Search for the volume per atom that brings the pressure of Ti (fcc) to -6.6 GPa, within 0.7 GPa, using BLYP calculations in VASP. We are restricted to 17.111, 17.824, 18.537, 19.25 and 19.963 Å³. Any other setting cannot be run.

First run at 17.824 Å³: 0.0 GPa.

The result is too high, and a smaller volume means a higher pressure. Moved to 19.25 Å³ accordingly, which gives -6.7 GPa.

This is close enough to -6.6 GPa, so the search ends here, after two runs.

By interpolation between the runs, the setting for exactly -6.6 GPa is about 19.229 Å³.